Which biaxial strain in the (001) plane gives Rh (fcc) a Fermi velocity of 6.39 ×10⁵ m/s, within 0.01 ×10⁵ m/s? Calculations with r2SCAN, carried out in the unnamed code, settle this. Runs can be carried out at -1.6, -0.8, 0, +0.8 and +1.6 %, and at no other setting.

The search begins at +0.8 %, which yields 6.22 ×10⁵ m/s. The target lies above this value. A second run at 0 % is needed to see which way the value moves. It returns 6.33 ×10⁵ m/s. A straight line through the last two runs reaches the target at about −0.44 %. The nearest available setting is −0.8 %, which gives 6.39 ×10⁵ m/s. With this value the target is reached within the tolerance. The search is complete.